The question here was which of the 13 crystals that contain lead reaches a minimum direct gap of 2.38 eV to within 0.10 eV. I used revPBE in GPAW 26.7.0 and calculated the candidates one after the other. For the geometry of each crystal I used structures relaxed earlier with PBE. Before calculating anything, I listed the known mean atomic mass of every candidate.

```
candidate	mean atomic mass (u)
Cs2SnPbBr6 (P4/mmm)	107
Pb6TeSe5 (P3m1)	147
PbTe (rock salt)	167
CdPb3Te3S (Pmm2)	144
CdPbSeS (P3m1)	108
ZrTiPb2O6 (I4mm)	65
HfTiPb2O6 (Amm2)	74
ZrTiPb2O6 (P4mm)	65
Ba2TiPbO6 (P4mm)	63
MgPbS2 (I4/mcm)	74
Pb2SeS (R-3m)	131
BaZr2PbO6 (P4/mmm)	62
Sr2TiPbO6 (P4/mmm)	53
```

My choice was guided by a trend in earlier results for crystals that contain lead: those with a higher mean atomic mass mostly have a smaller minimum direct gap. I began the search with PbTe and obtained 0.84 eV. Since the result was below the target, I moved to a lower mean atomic mass and tried CdPbSeS (108 u), which gave 1.28 eV. This was too low, so I chose a crystal with a lower mean atomic mass next: ZrTiPb2O6 (I4mm), whose mean atomic mass is 65 u. It gave 2.83 eV. To bring the result down, I went to HfTiPb2O6, which has a higher mean atomic mass (74 u). Its result was 2.36 eV. That meets the target of 2.38 eV within the tolerance, so this is the crystal I wanted, found after four runs.